## Adjusting the pressure to obtain a given density in Re (R-3m)

The aim here is to find the pressure that gives Re (R-3m) a density of 21.50 g/cm³ within 0.02 g/cm³. All calculations were done with PBEsol in the unnamed plane-wave code. Only 0, 0.3, 0.7, 1.5, 3, 5 and 7.5 GPa can be used as settings.

A first run at 0.7 GPa results in 21.27 g/cm³. At this point the result was too low. It is known that pressure raises the density, so the next run used 3 GPa and gave 21.40 g/cm³. Drawing a straight line through the two most recent results puts the target at roughly 4.77 GPa. The nearest setting I can use is 5 GPa. It gives 21.50 g/cm³. That is close enough to the target of 21.50 g/cm³, and no further runs were needed.